Choice of the biaxial strain in the (001) plane for a prescribed strain normal to the plane of AlIn3As2P2 (Cm)

At which biaxial strain in the (001) plane does AlIn3As2P2 (Cm) attain a strain normal to the plane of 0.879 % (tolerance 0.200 %)? This is addressed with PET-OMat-S calculations performed in UPET 0.3.1. Calculations are available only at the following settings: -2, -1, +1 and +2 %.

The first setting, −2 %, yields 1.717 %. It is known that a crystal that is stretched in a plane usually gets thinner across it. As the value so far is too high, the search moves to −1 %, which gives 0.847 %. With this result inside the tolerance, the search concludes after two runs. Interpolation between runs gives exactly 0.879 % at about −1.04 %.